With PET-OMAD-S in UPET 0.3.1, 11 point defects in crystals that contain tellurium are calculated one at a time until a change in volume per atom within 0.1 % of 0.6 % is found. Earlier calculations give the following values of distance to the site's neighbours for the candidates.

| candidate | crystal structure | defect | mean distance to neighbours (Å) |
|---|---|---|---|
| Te | P3_221 | Bi-doped, cell of 27 atoms | 3.0642 |
| Sb4Te3S3 | P1 | Pb-doped, cell of 30 atoms | 3.0516 |
| Al2CuAgTe4 | I-4 | Bi-doped, cell of 32 atoms | 2.6729 |
| RhTe2 | Pa-3 | As-doped, cell of 24 atoms | 2.6143 |
| ZnCu2GeTe4 | I-4 | Au-doped, cell of 40 atoms | 2.6736 |
| GaIn2Te2Se | P3m1 | 12.5% Pb | 3.1330 |
| CdCu2SnTe2S2 | Fmm2 | 20% Ga | 2.5059 |
| SnTe | I4/mmm | In-doped, +1% biaxial strain in the (001) plane, cell of 32 atoms | 3.1444 |
| Mg2Zn2Hg3Te7 | Cm | 14.3% Sb | 2.7304 |
| Zn4Cd2Te3S3 | Cm | I-doped, cell of 36 atoms | 2.8250 |
| GeTe | R3m | I-doped, cell of 32 atoms | 3.0942 |

The choice is guided by earlier results for point defects in crystals that contain tellurium: in most of them, a larger distance to the site's neighbours is accompanied by a larger change in volume per atom.

The first candidate is Au-doped ZnCu2GeTe4, and its change in volume per atom comes out at 0.2 %. This is too low, so a crystal with a larger distance to the site's neighbours is taken next: I-doped Zn4Cd2Te3S3, with 2.8250 Å. It gives 0.6 %. That identifies the crystal in question, and the search stops here.